GaN (wurtzite): pressure required for a target minimum direct gap

The minimum direct gap of GaN (wurtzite) is to be brought to 2.12 eV (tolerance 0.02 eV) by varying the pressure. Each run uses WC in FLEUR MaX-R8.1. The structures used here were first relaxed with PBEsol. The calculations can be done at 0, 4, 8 and 12 GPa and at no other settings.

Starting at 0 GPa, the result is 1.88 eV. The starting setting was the end of the available range, and its value was too low. The search can move in one direction only. Next: 4 GPa, giving 2.01 eV. A linear estimate gives about 7.4 GPa. Run at 8 GPa, nearest possible: 2.13 eV. That meets the target 2.12 eV within tolerance. Search stopped after three runs.